### Which of the crystals that contain zinc has the wanted minimum direct gap

We search 14 crystals that contain zinc for one with a minimum direct gap of 2.188 eV, within 0.100 eV. Each candidate is calculated separately with revTPSS in VASP 6.6.1. The structures were relaxed beforehand with PBE.

The table lists the known mean atomic mass of every candidate.

| candidate | structure | mean atomic mass (u) |
|---|---|---|
| Mg3ZnO4 | Pm-3m | 25.3 |
| ZnAl4CdO8 | F-43m | 29.6 |
| ZnIn2O4 | spinel | 51.3 |
| ZnCdTeSe | I2_12_12_1 | 96.1 |
| BaCa7Zn4S12 | Pm | 44.3 |
| Mg3ZnO4 | R-3m | 25.3 |
| MgZn4CdO6 | P3m1 | 41.2 |
| Ba3ZnP2Te | P4/mmm | 95.3 |
| ZnS | P6_3mc | 48.7 |
| Mg2ZnCdO4 | R3m | 36.3 |
| MgZnO2 | C2/m | 30.4 |
| MgZnW2O8 | P2 | 48.8 |
| Mg2Zn3Se2S3 | R3m | 49.9 |
| MgZnO2 | R-3m | 30.4 |

In crystals that contain zinc, a smaller minimum direct gap mostly goes with a higher mean atomic mass, according to earlier results. This guides the search.

The search begins with MgZn4CdO6. The result is 0.290 eV.

This is too low, so we pick a crystal with a lower mean atomic mass: Mg3ZnO4 (Pm-3m), at 25.3 u. It gives 3.195 eV.

Above target. Mg2ZnCdO4 has a higher mean atomic mass, 36.3 u, and gives 1.346 eV.

Since the result is too low, the next candidate has a lower mean atomic mass: MgZnO2 (C2/m), at 30.4 u, giving 2.193 eV.

This crystal is the one we were looking for.